## ZrGe2SnO6 (R3m): matching a target density through the pressure

For ZrGe2SnO6 (R3m), we looked for the pressure at which the density was 5.731 g/cm³, give or take 0.020 g/cm³. We ran PET-MAD-S 1.6 in UPET 0.3.1 at one setting after another. We restricted ourselves to 0, 3, 6 and 9 GPa, because no calculations could be carried out at any other setting.

As a starting point we chose 0 GPa. The result was 5.336 g/cm³. At this point the value was too low. We knew that pressure raises the density, so we chose 6 GPa as the next setting, on the side that this pointed to. It gave 5.596 g/cm³. A linear estimate from the last two runs put the target near 9.1 GPa. We used 9 GPa, the closest setting we could take, and obtained 5.723 g/cm³. This was within the tolerance, so the search stopped here.